## Target mean nearest-neighbour distance in crystals that contain hydrogen: candidate search

12 crystals that contain hydrogen are candidates. Goal: mean nearest-neighbour distance 2.71 Å within 0.02 Å. The mean nearest-neighbour distance of each is computed in turn with PET-MAD-S 1.6 in UPET.

Candidates and their known mean atomic mass:

| candidate | mean atomic mass (u) |
|---|---|
| InHClF (Pmmm) | 43 |
| LaHO (Fddd) | 52 |
| CsTlHBr (P4mm) | 105 |
| CaScSiH (P-6m2) | 29 |
| MgHF (half-Heusler) | 15 |
| YGaH2S2 (Pmm2) | 37 |
| GaIn2H9 (P-3m1) | 26 |
| ScGaTe2H2 (Pmm2) | 62 |
| Li8PH2N (I-4) | 9 |
| BaAsH (R3m) | 71 |
| ZnAg2SiH8 (P3m1) | 26 |
| YH2 (fluorite) | 30 |

The choice relies on earlier results for crystals that contain hydrogen: where the mean atomic mass is higher, the mean nearest-neighbour distance is mostly larger.

The first candidate is InHClF, with a mean nearest-neighbour distance of 2.09 Å. The value is too low. CsTlHBr, with a higher mean atomic mass of 105 u, comes next and gives 2.70 Å. This crystal matches the target of 2.71 Å. The search ends after two runs.